The target is a lattice parameter a of 10.2566 Å for Cs2SnCl6 (Fm-3m), with a tolerance of 0.0200 Å. Runs with r2SCAN in the unnamed code are made at different values of the pressure until it is met. No settings other than 0, 0.5, 1 and 2 GPa can be run.

A first run at 0 GPa gives 10.4826 Å. Because pressure usually shortens the lattice parameters, the search can respond to a value that is too high in a definite way. It continues with 0.5 GPa. That run gives 10.3518 Å. A straight line through the last two runs reaches the target at about 0.86 GPa. The nearest available setting is 1 GPa, which gives 10.2474 Å. This result is within the tolerance. No further run is needed.